Which of 12 crystals that contain gallium has a minimum direct gap of 0.65 eV, within 0.10 eV? The minimum direct gap is calculated for one candidate at a time with SCAN in VASP 6.6.1. All calculations use structures relaxed beforehand with r2SCAN. Below, each candidate appears with its known mean atomic mass.

| candidate | mean atomic mass (u) |
|---|---|
| AlGa4As2P3 (R3m) | 55 |
| GaBAsP (R3m) | 47 |
| GaBiTeS2 (Imm2) | 94 |
| Sc2AlGaN4 (I-4) | 30 |
| GaAl3N4 (Cm) | 26 |
| LiGa3As2Se2 (P-4m2) | 65 |
| GaAs (zinc blende) | 72 |
| Ga3In2As4P (R3m) | 77 |
| AlGa2InO6 (R3) | 38 |
| Al2GaSb3 (P3m1) | 81 |
| Al3GaAsP3 (Pmm2) | 40 |
| GaIn5P6 (P-4m2) | 69 |

For crystals that contain gallium, earlier results point to a trend: a higher mean atomic mass mostly comes with a smaller minimum direct gap. The choice of candidates follows it.

For GaAl3N4, the first candidate, the result is 4.07 eV.

Too high. Moving to a higher mean atomic mass, the next choice is Al2GaSb3 (81 u), which yields 0.58 eV.

That is close enough to 0.65 eV, so the search stops after two runs.